Among 9 films that contain arsenic, we looked for one with an ionisation energy of 5.317 eV, allowing 0.060 eV, and evaluated the candidates one by one with PBEsol in the unnamed plane-wave code.

Earlier calculations give the mean nearest-neighbour distance of each candidate, listed below.

```
candidate         crystal structure                   film  mean nearest-neighbour distance (Å)
GaInAs2(11-20)                 P3m1                  8.3 Å                                2.495
In3AsP2(100)                   Imm2                  8.4 Å                                2.540
SrMg2As2(10-11)               P-3m1                  6.8 Å                                2.717
Cd4As2S(11-20)                 P3m1                  6.7 Å                                2.502
Ga5Sb3AsP(100)                    –  8 Å, P at the surface                                2.483
AlGaIn3As5(010)                  Cm                  4.2 Å                                2.466
SrZnCdAs2(11-20)               P3m1                  6.5 Å                                2.626
SrCuAs(11-20)              P6_3/mmc                  6.3 Å                                2.576
Ga3AsN2(110)                 Cmc2_1                 10.3 Å                                2.012
```

The choice is guided by earlier results for films that contain arsenic, in which a larger mean nearest-neighbour distance mostly came with a lower ionisation energy.

We started with Cd4As2S(11-20), which gives 5.205 eV. This is too low, so we turned to a crystal with a smaller mean nearest-neighbour distance: AlGaIn3As5(010), whose mean nearest-neighbour distance is 2.466 Å, gives 5.233 eV. The result is under the target, so the next choice was Ga3AsN2(110), with its smaller mean nearest-neighbour distance of 2.012 Å. It gives 5.420 eV. Taken together, the results so far and the rule guiding the search place the wanted crystal at a mean nearest-neighbour distance between 2.012 Å and 2.466 Å, but none of the remaining untried candidates falls in that range. The closest result was that of AlGaIn3As5(010), at 5.233 eV, so the search ends here after three runs without a match.